For SiC (R3m), the question is which strain along [1-100] under uniaxial stress brings the mean nearest-neighbour distance to 1.8888 Å, within 0.0004 Å. This is answered by calculations with PBEsol in the unnamed plane-wave code. Runs are limited to -1.5, -0.75, 0, +0.75 and +1.5 %, and no intermediate settings are available.

At 0 %, the starting point, the result is 1.8851 Å. Physically, stretching a crystal usually moves its atoms apart. As the value so far is too low, the next run was made with +1.5 %, which yields 1.8897 Å. The target is bracketed by the runs at 0 % and +1.5 %. A calculation at +0.75 %, in between, yields 1.8876 Å. No setting meets the tolerance. The target of 1.8888 Å lies between the results for the neighbouring settings +0.75 % and +1.5 %, but neither is close enough. The closer of the two is +1.5 %, with 1.8897 Å, and a straight line between the two results reaches the target at about +1.18 %.